Question: at which biaxial strain in the (001) plane does the product of resistivity and mean free path of RuO2 (rutile) reach 11.593 ×10⁻¹⁶ Ω m², within 0.030 ×10⁻¹⁶ Ω m²? We answer this with PBEsol calculations in the unnamed plane-wave code. Runs are only possible at 0, +1, +2 and +3 %.

The search begins at +1 %, with a result of 11.509 ×10⁻¹⁶ Ω m².

Too low so far. We do not yet know which way to move, so we test 0 %. This gives 11.587 ×10⁻¹⁶ Ω m². This matches 11.593 ×10⁻¹⁶ Ω m² within the tolerance. No further runs are needed.